Which of 8 crystals that contain cadmium has a band gap of 1.015 eV, within 0.100 eV? I calculate the band gap candidate by candidate with PBEsol0 in the unnamed plane-wave code. All structures used here had first been relaxed with PBE.

I use the known mean atomic mass of each candidate, given in this table:

| candidate | structure | mean atomic mass (u) |
|---|---|---|
| V2MnCdO7 | C2 | 35 |
| ZnCd3Se3S | R3m | 84 |
| CdCu2GeTe4 | I-4 | 103 |
| V2Cd2O7 | C2/m | 40 |
| Zn3CdS4 | P3m1 | 55 |
| NbVZnCdO7 | P1 | 39 |
| MgCd2WO6 | I4/m | 53 |
| ZnCd2Se2S | I-4m2 | 80 |

Guide for the search: among crystals that contain cadmium, earlier results show that a higher mean atomic mass mostly comes with a smaller band gap.

1. The first candidate is NbVZnCdO7, which gives 5.085 eV.
2. With the result above the target, I go to a higher mean atomic mass and calculate CdCu2GeTe4 (103 u). It gives 0.953 eV.

The result is close enough to 1.015 eV, so this crystal is my answer.